### Finding a crystal with the required ionisation energy among films with (001) faces

The ionisation energy is to be 5.85 eV, within 0.10 eV, for one of 10 films with (001) faces. Candidates are calculated singly with HSE06@PBE, using GPAW. Before these calculations, the structures were relaxed with r2SCAN.

We begin with the band gap of each candidate, known from earlier calculations.

| candidate | crystal structure | film | band gap (eV) |
|---|---|---|---|
| MgSe(001) | rock salt | 16.3 Å | 2.8 |
| YN(001) | rock salt | 12.1 Å | 1.4 |
| YNbO4(001) | P2/c | 7.9 Å | 5.6 |
| SiGe2(001) | C2/c | 9.7 Å, H-capped | 1.6 |
| HfSe2(001) | P2_1/c | 9.9 Å | 1.8 |
| GeO2(001) | rutile | 7.2 Å | 2.3 |
| NaSbO2(001) | C2/c | 10.9 Å | 2.7 |
| MgHf2O5(001) | Cmcm | 10.4 Å | 5.2 |
| BaO2(001) | I4/mmm | 6.8 Å | 4.2 |
| SnS2(001) | Fd-3m | 7.8 Å | 1.9 |

We are guided by earlier results for films with (001) faces: where the band gap is larger, the ionisation energy is mostly higher as well.

First, YNbO4(001): 8.37 eV.

Too high, so MgSe(001) is tried next, with its smaller band gap of 2.8 eV. Result: 5.82 eV.

That matches the target within the tolerance, and the search is complete after two runs.